The target is an electronic permittivity of 5.609, with a tolerance of 0.200, among 10 crystals that contain indium. Each candidate is calculated separately with PBE in VASP 6.6.1.

For each candidate, the minimum direct gap from earlier calculations is as follows.

| candidate | structure | minimum direct gap (eV) |
|---|---|---|
| Al2InN3 | Cmc2_1 | 2.161 |
| Sc2InN3 | Immm | 1.629 |
| ScInCu2O4 | P2/m | 1.306 |
| Al7InN8 | Pm | 2.523 |
| LiInS2 | I-42d | 2.167 |
| InF3 | ReO3 type | 4.061 |
| ScInO3 | P6_3/mmc | 2.196 |
| ScAl2InN4 | I-4 | 2.669 |
| Al3InP4 | Amm2 | 1.520 |
| YScInN3 | Imm2 | 1.529 |

In earlier results for crystals that contain indium, the minimum direct gap and the electronic permittivity mostly move in opposite directions. A larger minimum direct gap therefore points to a lower electronic permittivity, and that guides the choice.

The first candidate is LiInS2, with an electronic permittivity of 4.978. The last result lies below the target. Going to a smaller minimum direct gap, the choice is Al2InN3 with 2.161 eV, giving 5.542. The value is acceptably close to 5.609, which makes this crystal the answer.